The goal is a crystal with an effective hole mass of 1.861 mₑ. A deviation of up to 0.100 mₑ is accepted. There are 12 crystals of three elements to choose from. We calculate them one by one with RPBE in SIESTA 5.4.2. These calculations start from structures relaxed beforehand with PBE.

Earlier calculations give the minimum direct gap of each candidate. The table lists these values.

| candidate | minimum direct gap (eV) |
|---|---|
| ScInO3 (C2/m) | 2.900 |
| Ca2PbF6 (P-3m1) | 5.134 |
| Si3Ge3N8 (R-3m) | 2.695 |
| Sc3InN4 (P-6m2) | 1.290 |
| TiMnO3 (R-3) | 1.578 |
| Al4GaAs5 (Imm2) | 1.623 |
| Mg5HgO6 (P2/m) | 1.713 |
| In5AsP4 (Imm2) | 0.468 |
| YTaO4 (P2_1) | 3.385 |
| AlGa4P5 (I-4m2) | 1.721 |
| MgSiO3 (R3c) | 5.080 |
| Mg5CdO6 (P2/m) | 2.930 |

The choice follows a trend seen in earlier results for crystals of three elements. Those with a larger minimum direct gap mostly have a larger effective hole mass. First comes In5AsP4. Its result is 0.104 mₑ. This lies below the target. We therefore try AlGa4P5, whose minimum direct gap is larger, at 1.721 eV. Its result is 0.239 mₑ. Too low. The next candidate should have a larger minimum direct gap. YTaO4, at 3.385 eV, gives 1.843 mₑ. This is the crystal that was sought.